**A search among crystals of space group P3m1 that contain sulfur for a crystal with a given minimum direct gap**

The minimum direct gap of 16 crystals of space group P3m1 that contain sulfur is to be calculated with PBEsol in Quantum ESPRESSO 7.5, one candidate at a time, until one meets 1.015 eV within 0.040 eV. The crystal structures used here had been relaxed beforehand with a different method, PBE. Each candidate's mean atomic mass, already known, appears in the table below.

\begin{tabular}{lr}
\hline
candidate & mean atomic mass (u) \\
\hline
Mg6Se5S & 47.7 \\
Zn6Se5S & 68.3 \\
MgZn2SeS2 & 49.7 \\
MgZnSeS & 50.2 \\
Mg3Cd3Se5S & 69.8 \\
MgCdSeS & 61.9 \\
Be3Cd3Se5S & 65.9 \\
ZnBe2Cd3Se5S & 70.6 \\
Zn5CdSe3S3 & 64.4 \\
MgZnCdS3 & 49.7 \\
Zn3CdS4 & 54.6 \\
Mg2ZnCd3Se5S & 73.2 \\
MgZn2HgS4 & 60.5 \\
ZnCd3Sn2Se5S & 88.9 \\
CdZnS2 & 60.5 \\
Mg3TeSeS & 51.9 \\
\hline
\end{tabular}

For crystals of space group P3m1 that contain sulfur, earlier results indicate that the minimum direct gap is mostly smaller where the mean atomic mass is higher, and the search made use of this.

1. The search starts with ZnCd3Sn2Se5S, for which the minimum direct gap is 0.626 eV.
2. Since the result lies below the target, we turn to a crystal with a lower mean atomic mass, namely Mg2ZnCd3Se5S (73.2 u), which yields 0.780 eV.
3. This is too low, so a crystal with a lower mean atomic mass comes next: Zn6Se5S, whose mean atomic mass is 68.3 u. It gives 1.110 eV.
4. A straight line through the last two results puts the target at a mean atomic mass of about 69.7 u. Of the remaining candidates, Mg3Cd3Se5S comes closest (69.8 u), and it gives 0.990 eV.

Since this result lies within the tolerance, the crystal is the one sought, and no further candidates were needed.